Which biaxial strain in the (0001) plane gives NaMoO3 (R-3c) a volume per atom of 11.70 Å³, within 0.01 Å³? We answer this with PET-OMat-S calculations in UPET 0.3.1. Here the calculation accepts only a few settings, namely -0.5, 0, +0.5 and +1 %.

Our first setting is +1 %. It gives 11.90 Å³.

The last value is too high, and stretching a crystal usually gives it more volume. So we step to +0.5 %, where the calculation returns 11.84 Å³.

A straight line through the last two runs reaches the target at about -0.67 %. The nearest available setting is -0.5 %, which gives 11.70 Å³.

The result matches 11.70 Å³ within the tolerance, which ends the search.